Using PBE in VASP 6.6.1, the volume per atom is calculated for candidates from 16 crystals of space group I4/mmm in turn until one lies within 0.7 Å³ of 13.3 Å³. Each candidate's mean atomic mass is known beforehand and is given in the table below.

| candidate | mean atomic mass (u) |
|---|---|
| LiCuO | 28.83 |
| YAl4Fe8 | 49.51 |
| CaPd2Ge2 | 79.64 |
| Si2Bi2O | 98.03 |
| ZrAl4Ga4Co4 | 54.91 |
| Al4Ga | 35.53 |
| Hf2TiC3 | 73.48 |
| EuRu2Ge2 | 99.87 |
| Hf2TaNbC4 | 84.86 |
| RbK2Mn2F7 | 33.88 |
| Zr4Co4Si7 | 53.15 |
| Tm2Co5Sn9 | 106.31 |
| W2Ge | 146.77 |
| ZrHf2NbPb4O12 | 78.09 |
| Cd2SnTe3 | 121.05 |
| TlCu2S2 | 79.12 |

Earlier results for crystals of space group I4/mmm show that those with a higher mean atomic mass mostly have a larger volume per atom. This guides the choice of the next candidate.

1. The search starts with Zr4Co4Si7, which gives 14.2 Å³.
2. The value exceeds the target, so the search moves to a lower mean atomic mass. YAl4Fe8, at 49.51 u, gives 13.7 Å³.

This crystal meets the target, which ends the search.